Which pressure gives In5Cl9 (R-3c) the required band gap

The task is to find the pressure at which the band gap of In5Cl9 (R-3c) reaches 2.394 eV, within 0.030 eV. vdW-DF2 calculations in SIESTA provide the answer. A prior PBEsol relaxation fixes the structures used here. The available runs cover 0, 1.5, 3 and 6 GPa and no settings in between.

We start at 0 GPa and obtain 2.707 eV.

The search opens at the extreme end of the range, and the result there is too high. That leaves settings on one side only. We run 3 GPa next and obtain 2.389 eV.

This is close enough to 2.394 eV to meet the tolerance, so no further runs follow.